**Search for a given electron affinity among films with (110) faces that contain sulfur**

This entry seeks, among 12 films with (110) faces that contain sulfur, one with an electron affinity of 2.256 eV, within 0.090 eV. The electron affinity is calculated for one candidate at a time with PBEsol in Quantum ESPRESSO.

Earlier calculations give the mean nearest-neighbour distance of each candidate, as listed below.

\begin{tabular}{lrrr}
\hline
candidate & crystal structure & film & mean nearest-neighbour distance (Å) \\
\hline
ZnS(110) & zinc blende & 7.6 Å & 2.2648 \\
Pb3SeS2(110) & I4/mmm & 6.0 Å & 2.6975 \\
Ba2MgSO6(110) & Fm-3m & 11.0 Å & 1.9438 \\
BaS(110) & rock salt & 15.7 Å & 3.0852 \\
VGaS4(110) & Cmcm & 5.6 Å & 2.1394 \\
MgS(110) & rock salt & 11.0 Å & 2.4930 \\
Zn2SO(110) & P4/mmm & 7.1 Å & 2.1800 \\
Ba3Sr2S5(110) & – & 11 Å, Sr at the surface & 3.0038 \\
Ba3Pb2S5(110) & – & 11 Å, Pb at the surface & 2.9695 \\
Zn3SO2(110) & Cmc2\_1 & 10.2 Å & 1.9973 \\
HgS(110) & zinc blende & 14.6 Å & 2.5039 \\
Pb5Se4S(110) & I4/mmm & 6.1 Å & 2.7874 \\
\hline
\end{tabular}

Earlier results for films with (110) faces that contain sulfur show that those with a larger mean nearest-neighbour distance mostly have a smaller electron affinity. This guides the choice among the candidates. The first candidate is HgS(110), with an electron affinity of 5.214 eV. With the result too high, BaS(110) is chosen for its larger mean nearest-neighbour distance of 3.0852 Å. It returns 2.231 eV. The search ends here, since this crystal meets the target of 2.256 eV.